### Finding the biaxial strain in the (100) plane that gives AlB2N3 (I-4m2) the wanted mean nearest-neighbour distance

We want to find the biaxial strain in the (100) plane at which AlB2N3 (I-4m2) has a mean nearest-neighbour distance of 1.630 Å, within 0.001 Å. The runs are done with LDA in VASP 6.6.1. Keep in mind that calculations are available only at -1, -0.5, 0, +0.5 and +1 %, so the answer has to be one of these settings.

The calculation at 0 % comes out at 1.635 Å. So far the result is too high. Recall that stretching a crystal usually moves its atoms apart. Following that, we try -1 % next and obtain 1.624 Å. A straight line through the last two runs reaches the target at about -0.45 %. The nearest available setting is -0.5 %, which gives 1.630 Å. This meets the target of 1.630 Å within the tolerance, so no further runs are needed.